This experiment determines, with PBEsol in GPAW 26.7.0, the strain along [0001] under uniaxial stress at which LuZnAgP2 (P3m1) has a band gap within 0.006 eV of 0.329 eV. Calculations can be carried out at the following settings only: -1, 0, +1 and +2 %.

The first run is made at +1 % and gives 0.372 eV. With the result above the target and only one point available, a probe at +2 % follows and yields 0.395 eV.

Estimate (straight line through the last two runs): about -0.9 %. Next run at -1 %, nearest available. Result: 0.280 eV. The last two runs, joined by a straight line, place the target at about +0.3 %. At 0 %, the nearest setting available, the result is 0.326 eV. The result agrees with the target of 0.329 eV to within the tolerance, so the search is complete after four runs.